There are 12 crystals that contain indium to choose from, and the goal is a longitudinal speed of sound of 3.16 km/s within 0.20 km/s. Candidates are calculated in turn with SevenNet-0 in SevenNet 0.13.0.

For each candidate, the mean nearest-neighbour distance from earlier calculations is as follows.

\begin{tabular}{lr}
\hline
candidate & mean nearest-neighbour distance (Å) \\
\hline
TaInSi2O8 (I-4m2) & 1.7221 \\
Ga5InSb3As3 (Cm) & 2.5627 \\
GaIn6Sb7 (R3m) & 2.8337 \\
AlInCu (half-Heusler) & 2.6412 \\
AlGa2InS6 (R3) & 2.4171 \\
Al2In4SbAs4P (P1) & 2.5251 \\
AlGa3InP5 (Imm2) & 2.4047 \\
Al2Ga3InN6 (P3m1) & 1.9509 \\
GaIn2Sb3 (Imm2) & 2.7635 \\
Lu3InO6 (Pm) & 2.1524 \\
GaInCu2O4 (Imm2) & 1.9151 \\
GaIn3As4 (Pmm2) & 2.5906 \\
\hline
\end{tabular}

Among crystals that contain indium, a larger mean nearest-neighbour distance has mostly gone with a lower longitudinal speed of sound in earlier results, so the next candidate is chosen accordingly.

The search begins with TaInSi2O8, which gives 7.31 km/s. That is too high, so the next pick has a larger mean nearest-neighbour distance: GaIn2Sb3, with 2.7635 Å. It gives 3.20 km/s. That result is within the tolerance of the target, so this is the crystal the search was after.